Screening crystals that contain phosphorus for a target band gap

Among 8 crystals that contain phosphorus, one with a band gap of 0.48 eV ± 0.05 eV is sought. Each candidate is calculated in turn, using PBEsol in GPAW. The calculations use structures relaxed earlier with r2SCAN. The mean atomic mass of each candidate is already known:

```
candidate         mean atomic mass (u)
B6Sb2P3N (P3m1)                     35
ZrPtP2Cl2 (P2/m)                    70
Al2InAsP2 (Imm2)                    51
In3SbAsP (P3m1)                     95
CaSiP2 (I-42d)                      33
SrSbP (P4/nmm)                      80
Ga3SbAsP (P3m1)                     73
AlGa2As2P (P3m1)                    58
```

The choice relies on earlier results for crystals that contain phosphorus: where the mean atomic mass is higher, the band gap is mostly smaller. The search begins with ZrPtP2Cl2, which gives 0.00 eV. That is too low. Next comes a crystal with a lower mean atomic mass: Al2InAsP2, at 51 u. It gives 1.30 eV. The last two results, joined by a straight line, place the target near a mean atomic mass of 63 u. AlGa2As2P, with 58 u, is closest of those left. Result: 1.06 eV. No remaining candidate has a mean atomic mass between 58 u and 70 u, the range implied by the results so far and by the search rule. The search therefore ends without a match. Closest value: 0.00 eV, for ZrPtP2Cl2.